For Si4SnC5 (Imm2), the biaxial strain in the (001) plane is varied until the band gap reaches 0.66 eV within 0.03 eV. Each run is a PBE+D3(BJ) calculation in SIESTA. All structures were first relaxed with PBE, and these relaxed structures were used here. No values are stored for settings other than -4.5, -3, -1.5 and 0 %.

The first run, at -3 %, gives 0.48 eV. The value is below the target. With only one run, the direction is not yet known, so -4.5 % is tried next and gives 0.28 eV. By a linear estimate from the last two runs, the target lies at about -1.6 %. Running at -1.5 %, the nearest available setting, gives 0.67 eV. Since this lies within the tolerance of the target, no further runs are needed.

The table below lists every run described above, in the order in which they were made.

```
strain (%)	band gap (eV)
-3	0.48
-4.5	0.28
-1.5	0.67
```